Task: among 11 crystals of space group P3m1 that contain bromine, find one with an elastic constant C12 of 16.6 GPa to within 1.0 GPa. Candidates are calculated one after another with PBE+D3(BJ) in VASP.

For a start, here is the formation energy of each candidate from earlier calculations.

```json
[
  {"candidate": "Zn2PBr", "formation energy (eV/atom)": -0.401},
  {"candidate": "Sr2I3Br", "formation energy (eV/atom)": -2.096},
  {"candidate": "PtAsBr", "formation energy (eV/atom)": -0.326},
  {"candidate": "Mg2BrCl3", "formation energy (eV/atom)": -1.925},
  {"candidate": "Cd2BrCl3", "formation energy (eV/atom)": -1.152},
  {"candidate": "Zn2BrCl3", "formation energy (eV/atom)": -1.130},
  {"candidate": "Pb2I3Br", "formation energy (eV/atom)": -0.979},
  {"candidate": "Ca2I3Br", "formation energy (eV/atom)": -2.030},
  {"candidate": "Mg2IBr3", "formation energy (eV/atom)": -1.626},
  {"candidate": "ZrAsBr", "formation energy (eV/atom)": -1.005},
  {"candidate": "Sn2I3Br", "formation energy (eV/atom)": -0.864}
]
```

Earlier results for crystals of space group P3m1 that contain bromine show that those with a higher formation energy mostly have a higher elastic constant C12, which helps pick the next candidate.

PtAsBr goes first and gives 39.4 GPa. Too high, so we chose Mg2IBr3, with a lower formation energy of -1.626 eV/atom. It gives 16.2 GPa. This one fits 16.6 GPa within the tolerance, so the search ends here after two runs.